Choosing the share of Se replaced by Sb that gives MgHgSe2 (P3m1) a target lattice parameter c

The aim is to find the share of Se replaced by Sb at which the lattice parameter c of MgHgSe2 (P3m1) reaches 7.050 Å within 0.005 Å. Each run uses SevenNet-0 in SevenNet 0.13.0. Only the settings 0, 5.56, 12.5 and 25 % are available for calculation.

Run 1 is at 25 % and gives 7.286 Å. A value that is too high at the end of the range leaves only one direction open. This was the case for the first run. The next run used 12.5 %. The calculation gave 7.064 Å. The target has not yet been reached in this direction. The next run is at 5.56 % and gives 7.050 Å. This is within the tolerance. The search is complete.